# Finding the thickness of a film with (100) faces that gives Al3Ru4Mo (I4/mmm) a chosen density of states near the Fermi level

Our question concerns Al3Ru4Mo (I4/mmm): which thickness of a film with (100) faces yields a density of states near the Fermi level of 0.49 states/eV per atom within 0.01 states/eV per atom? We proceed by running HISS calculations in the unnamed code. We take the structures as relaxed with r2SCAN, a separate method from the one behind the tabulated values. Calculations are available only at 4.2, 6.4, 8.5 and 10.6 Å, so the answer has to be one of these settings.

We begin at 10.6 Å and obtain 0.32 states/eV per atom. Too low at the outermost setting: the remaining candidates all lie on one side. Moving to 8.5 Å, we obtain 0.36 states/eV per atom. Moving in the same direction again, to 4.2 Å, gives 0.49 states/eV per atom. This is within the tolerance, so the search ends here.